## Which of the crystals of space group I4/mmm that contain lead has the wanted elastic constant C11

The task is to find which of 9 crystals of space group I4/mmm that contain lead has an elastic constant C11 of 80 GPa, within 1 GPa. The elastic constant C11 is calculated for one candidate at a time with PBEsol in VASP 6.6.1.

Earlier calculations have already provided the formation energy of these candidates. They are listed here.

| candidate | formation energy (eV/atom) |
|---|---|
| Sn4PbTe4Se | -0.3332 |
| ZrPb3 | 0.0171 |
| SnPb2SeS2 | -0.5142 |
| MgPb2SeS2 | -0.7710 |
| Sn4PbS5 | -0.4735 |
| Pb3SeS2 | -0.5401 |
| SnPb4Se2S3 | -0.5133 |
| Sn4PbSe5 | -0.4679 |
| Pb5Se4S | -0.5378 |

In earlier results for crystals of space group I4/mmm that contain lead, the elastic constant C11 has mostly been lower where the formation energy is higher, so the formation energy serves as a guide for picking candidates.

First up is Pb5Se4S, with a result of 94 GPa. Too high, so we choose a higher formation energy. The next candidate is ZrPb3 (0.0171 eV/atom), which gives 80 GPa. This crystal therefore meets the target of 80 GPa, and the search is complete after two runs.